We want the strain along [0001] under uniaxial stress at which ZrTi4N5 (R-3m) has a volume per atom of 9.891 Å³, give or take 0.006 Å³. The runs below use PBEsol in VASP 6.6.1. Only the following settings are available for the runs: -1, 0, +1 and +2 %.

Starting at 0 %, the run gives 9.803 Å³. The value so far is too low. Since stretching a crystal usually gives it more volume, the next setting to try is +2 %, and that gives 9.888 Å³. That meets the target within the tolerance, and the search ends here.